# Finding the pressure that gives Si3GeO8 (P3) the wanted volume per atom

So here's the problem: for Si3GeO8 (P3), what pressure gives a volume per atom of 14.370 Å³, to within 0.090 Å³? We'll work it out with r2SCAN calculations in VASP 6.6.1. We can only run the calculation at a fixed set of settings, namely 0, 1.5, 3 and 6 GPa.

So first we try 3 GPa. That gives 15.058 Å³. The current value is too high. It is known that pressure lowers the volume per atom. Following that, the next setting is 6 GPa, with a result of 14.341 Å³. This is close enough to the target of 14.370 Å³, and we can stop.